# Which of the films with (110) faces has the wanted electron affinity

The task is to find which of 10 films with (110) faces has an electron affinity of 3.012 eV, to within 0.100 eV. We work through the candidates one by one. The calculations use PBE0@PBE in GPAW 26.7.0. The structures used here come from an earlier relaxation with PBEsol.

The following table gives the band gap of every candidate, taken from earlier calculations.

```
candidate      crystal structure                    film  band gap (eV)
ZnS(110)             zinc blende                  13.3 Å          4.293
GaAgSe2(110)               I-42d                   4.2 Å          3.922
Rb4HCl3(110)              P4/mmm                   9.7 Å          4.455
CdTe(110)            zinc blende                   6.9 Å          2.942
ZrHfO4(110)               I4_1/a                   5.4 Å          5.493
ZnSnP2(110)                I-42d                   8.0 Å          1.988
Cd2As2O7(110)                  –  11 Å, O at the surface          4.477
Pb3Te2Se(110)             I4/mmm                  12.7 Å          1.947
Lu2Si2O7(110)               C2/m                  15.9 Å          6.706
K2SiF6(110)                Fm-3m                   8.6 Å          9.655
```

I used a trend from earlier results for films with (110) faces. In these, a larger band gap mostly comes with a smaller electron affinity.

1. Our first candidate is CdTe(110), with a calculated electron affinity of 3.115 eV.
2. This is too high. So we pick a crystal with a larger band gap: GaAgSe2(110), with 3.922 eV. It gives 3.157 eV.
3. With GaAgSe2(110), we got further from the target. This does not fit the rule of thumb. The band gap is only part of the story. The search continues. Since the result is too high, we look for a larger band gap. ZnS(110) has 4.293 eV. Its result is 2.954 eV.

This is within the tolerance of the target. So this is the crystal we were looking for.